**Finding the biaxial strain in the (001) plane that gives Zr4GeSb7 (Pm) a chosen in-plane stress**

The question is at which biaxial strain in the (001) plane the in-plane stress of Zr4GeSb7 (Pm) reaches −2.3 GPa, within 0.3 GPa. Calculations with PBEsol in VASP are used to answer it. The accessible settings are limited to -1.6, -0.8, +0.8 and +1.6 %.

The search begins at −0.8 %, which yields −1.7 GPa. The value so far is too high. It is known that more stretching needs more tensile stress. The next run therefore uses −1.6 %, which gives −3.3 GPa. Between −1.6 % and −0.8 % there is no further setting to try. The target of −2.3 GPa lies between their results, yet both miss the tolerance. The nearer result, −1.7 GPa, belongs to −0.8 %. A linear estimate puts the crossing at about −1.10 %.